At which biaxial strain in the (0001) plane does the density of VWSe3S (P3m1) reach 7.027 g/cm³, within 0.020 g/cm³? To answer this, we ran PBE+D3(BJ) calculations in GPAW. Keep in mind that results exist only at 0, +1, +2 and +3 %.

The first run, at +2 %, gives 7.149 g/cm³.

The value so far is too high. Since stretching a crystal usually lowers its density, the next setting to try is +3 %, which gives 7.035 g/cm³.

This is close enough to the target of 7.027 g/cm³, and the search ends after two runs.